# How the strain along [001] under uniaxial stress changes the transverse strain of Fe3Mo3Sn2 (Amm2)

In this example we search for a value of the strain along [001] under uniaxial stress. At that value, the transverse strain of Fe3Mo3Sn2 (Amm2) should be 0.4 %, give or take 0.1 %. We use PBEsol in GPAW for every run. Keep in mind that only a few settings are available. They are -2.4, -1.2, +1.2 and +2.4 %.

We begin at +1.2 %. The first run gives −0.4 %.

The current value is too low. Here the physics helps, since a crystal that is stretched in one direction usually shrinks across it. The next setting is therefore −1.2 %. It gives 0.4 %. That is what we wanted. The target of 0.4 % is reached within the tolerance, and the search ends after two runs.